## Search over pressure for a wanted lattice parameter a of BiSbO4 (P-4m2)

The question was at which pressure the lattice parameter a of BiSbO4 (P-4m2) reaches 3.64 Å, within 0.01 Å. It was answered by calculations with PBE in VASP. The answer has to be looked for among 0, 4, 8 and 12 GPa, since runs are possible at these settings only.

The search was started at 0 GPa, where 3.69 Å was obtained. Because the result so far was too high and pressure usually shortens the lattice parameters, 4 GPa was chosen next. It gave 3.66 Å. A linear estimate from the last two runs puts the target at about 6.7 GPa, so the nearest setting available, 8 GPa, was used next. It gave 3.64 Å. With this result the target of 3.64 Å is reached within the tolerance, and the search was ended after three runs.

The runs referred to above are summarised in the following table, in the order in which they were performed.

```json
[
  {"pressure (GPa)": 0, "a (Å)": 3.69},
  {"pressure (GPa)": 4, "a (Å)": 3.66},
  {"pressure (GPa)": 8, "a (Å)": 3.64}
]
```